Using revTPSS in VASP 6.6.1, I searched for the biaxial strain in the (0001) plane at which Al2O3 (R3m) has a volume per atom of 9.05 Å³, to within 0.02 Å³. The available runs cover -0.75, 0, +0.75 and +1.5 % and nothing in between.

The run at 0 % comes out at 9.16 Å³. At this point the value was too high, and it is known that stretching a crystal usually gives it more volume. Following that, I tried -0.75 %, which gave 9.06 Å³. That is within the tolerance, so I ended the search here after two runs.